Locating the share of As replaced by Sb that yields a desired band gap for Ga4As3P (P-43m)

This section locates the share of As replaced by Sb at which the calculated band gap of Ga4As3P (P-43m) equals 1.28 eV, within 0.05 eV. All runs use r2SCAN in VASP. The accessible settings are restricted to 0, 33.3, 66.7 and 100 %.

We start at 100 % and obtain 0.20 eV. The first run used a setting at one end of the available range and gave a value below the target, so only settings on one side remain. The next run, at 66.7 %, gives 0.37 eV. The step was too small, though correctly directed. The next run, at 33.3 %, gives 0.51 eV. The last step went in the right direction but not far enough, so 0 % is next. It gives 1.26 eV. This lies within the tolerance, and the search ends after four runs.